At which biaxial strain in the (0001) plane does the in-plane stress of Si9SnC2 (P3) come to 4.49 GPa, within 0.50 GPa? This question is addressed by PET-OMAD-S calculations performed with UPET. No settings other than -2, -1, +1 and +2 % were included in the calculations.

The first calculation, at +1 %, gives 2.43 GPa.

The present value is too low. Because more stretching needs more tensile stress, the appropriate next setting is +2 %, and this yields 4.71 GPa.

The target is reproduced within the tolerance, and the search terminates at this point.

Interpolating between the calculated points, the target of 4.49 GPa itself would be attained at about +1.90 %.